Among 11 crystals of three elements, a crystal with a band gap of 2.202 eV, within 0.100 eV, was sought. Candidates were calculated one after another with HSE06+D3(BJ) in the unnamed code. The geometries used here came from an earlier relaxation with PBE.

The candidates and their known values of mean atomic mass were as follows.

```
candidate  structure  mean atomic mass (u)
BaZrS3      P6_3/mmc                    65
GaCuO2      P6_3/mmc                    41
MoSO          P4/nmm                    48
Rb6BiAs       P4/mmm                   100
Al2GaP3       Cmc2_1                    36
In2SbP          P3m1                    96
SnSO          P4/nmm                    56
TiSiO4         F-43m                    23
BaSnS3      P6_3/mmc                    70
Al5GaP6         P31m                    33
ZrSO          P4/nmm                    46
```

For crystals of three elements, earlier results showed that the band gap was mostly smaller where the mean atomic mass was higher. The search made use of this.

1. First, MoSO was calculated, giving 0.000 eV.
2. The value lay below the target. TiSiO4, with a lower mean atomic mass of 23 u, was calculated next and gave 5.746 eV.
3. From the last two results, a straight line gave a mean atomic mass of roughly 38 u for the target. Al2GaP3, with 36 u, was nearest among those left and gave 2.466 eV.
4. This was too high, so a crystal with a higher mean atomic mass came next: GaCuO2, with 41 u. It gave 2.221 eV.

This crystal was the one sought, and no further candidates were examined.